Calculations with HSE12 in the unnamed code were used to find which of 8 crystals that contain selenium has a band gap of 1.4 eV, within 0.1 eV. We calculated one candidate at a time.

Earlier calculations provide the mean nearest-neighbour distance for every candidate. These values are given in the following table.

\begin{tabular}{lrr}
\hline
candidate & structure & mean nearest-neighbour distance (Å) \\
\hline
Cu3AsSe4 & P-43m & 2.40 \\
Y2Se3 & P-3m1 & 2.83 \\
Cu3AsSe3S & R3m & 2.31 \\
MgSe & rock salt & 2.73 \\
CuAgHgSnSe4 & I-4 & 2.51 \\
Mg6TeSe5 & C2/m & 2.70 \\
TeSe3 & R-3c & 2.80 \\
Cu3AsSe2S2 & Cmm2 & 2.29 \\
\hline
\end{tabular}

The search is guided by a trend seen in earlier results for crystals that contain selenium. In these, a larger mean nearest-neighbour distance is mostly accompanied by a larger band gap. The first candidate was Cu3AsSe4, with a band gap of 0.0 eV. With the result below the target, we turned to Mg6TeSe5, whose mean nearest-neighbour distance of 2.70 Å is larger. It yielded 2.5 eV. From the last two results, a linear estimate puts the target at a mean nearest-neighbour distance of roughly 2.57 Å. Among those left, CuAgHgSnSe4 is nearest with 2.51 Å. It yielded 0.7 eV. The search ended without a match. Given the results so far and the rule that guided the search, the wanted crystal should have a mean nearest-neighbour distance between 2.51 Å and 2.70 Å. None of the untried candidates falls within this interval. The closest result was that of CuAgHgSnSe4, at 0.7 eV.